Band gap of InSe (single layer) versus strain along a shortest lattice vector under uniaxial stress: search for a target value

The band gap of InSe (single layer) should reach 1.983 eV, within 0.008 eV. The strain along a shortest lattice vector under uniaxial stress needed for this is found by r2SCAN calculations in GPAW 26.7.0. Runs can be made at -0.8, 0, +0.8 and +1.6 % and at no other settings.

The first run, at +1.6 %, gives 1.873 eV. With the value of the first run too low at the extreme setting, the search can proceed in one direction only. It continues with 0 %, giving 1.988 eV.

This satisfies the target within tolerance, and the search ends. Between the runs, the interpolated setting for exactly 1.983 eV is about +0.070 %.